**A search through crystals that contain tellurium for a specific longitudinal speed of sound**

Out of 12 crystals that contain tellurium, the goal is one with a longitudinal speed of sound of 3.40 km/s, within 0.05 km/s. Candidates are calculated one after another with PBEsol in CP2K. The table below gives the known mean atomic mass of each candidate.

| candidate | mean atomic mass (u) |
|---|---|
| Ge4Te3Se (R3m) | 94.0 |
| Ba2CuTeSe6 (I4/m) | 94.0 |
| Ca4Te3Se (Pm-3m) | 77.8 |
| GeSnTeSe (P4/mmm) | 99.5 |
| Zn3Te2Se (Imm2) | 88.4 |
| CdTe (rock salt) | 120.0 |
| LiCuHgPbTe4 (I-4) | 123.6 |
| GePbTeS (R3m) | 109.9 |
| Cd4HgTe5 (R3m) | 128.8 |
| HgZnTe2 (R3m) | 130.3 |
| Ge4TeSe3 (R3m) | 81.9 |
| Ge6Te2Se3S (C2/m) | 80.0 |

What helps in picking candidates is that, for crystals that contain tellurium, earlier results mostly pair a higher mean atomic mass with a lower longitudinal speed of sound.

First up is Cd4HgTe5, with a longitudinal speed of sound of 3.17 km/s.

That is too low, so the next candidate should have a lower mean atomic mass: CdTe, with 120.0 u. It gives 3.44 km/s.

So this crystal is the one, found after two runs.